For Si3N4 (P31c), we look for the biaxial strain in the (0001) plane at which the mean nearest-neighbour distance comes to 1.7516 Å within 0.0010 Å. All runs use MACE-MPA-0 and are done in MACE 0.3.16. Runs can be done at -1, 0, +1 and +2 %, but not at any setting in between or beyond.

The first run, at 0 %, gives 1.7382 Å.

Physics helps here: stretching a crystal usually moves its atoms apart. As the current value is too low, we move to +2 %. The result is 1.7522 Å. This result is close enough, so no further runs are needed.